### The density as a selection criterion for crystals that contain manganese

The task is to find, among 14 crystals that contain manganese, one with a density of 10.684 g/cm³ ± 0.300 g/cm³. Candidates are calculated one after another with r2SCAN in the unnamed code. The following table lists the candidates with their mean atomic mass, which is known beforehand.

```
candidate,mean atomic mass (u)
MnFe2Si (Heusler),48.7
MnCuSb (half-Heusler),80.1
MnPt6O8 (Fm-3m),90.2
MnFePd6 (Fm-3m),93.7
MnAl2Re3 (Amm2),111.3
Mn6AlNi (Pm-3),51.9
Sr4MnPdO6 (C2/m),50.7
Mn2HgIr4Ge (R-3m),144.0
Mn4GeTe5 (R-3m),93.0
Mn2AlCo (F-43m),48.9
Mn2CdReGe2 (Cccm),92.3
Ba2VMnO6 (Pmm2),47.7
MnFe3 (Pmma),55.6
MnAg2N2 (P-3m1),59.7
```

Among crystals that contain manganese, a higher mean atomic mass has mostly gone together with a higher density in earlier results. The search uses this as a guide. The first candidate is Mn4GeTe5, with a density of 6.045 g/cm³. The result lies below the target, which points to a higher mean atomic mass. The next candidate is Mn2HgIr4Ge, with 144.0 u, and it gives 16.225 g/cm³. A linear estimate from the last two results places the target near a mean atomic mass of 116.2 u. The closest remaining candidate is MnAl2Re3, with 111.3 u, which yields 13.610 g/cm³. The value is too high, so the search turns to a lower mean atomic mass: MnFePd6, at 93.7 u, gives 10.660 g/cm³. This value satisfies the tolerance, and the search among the crystals stops with this one.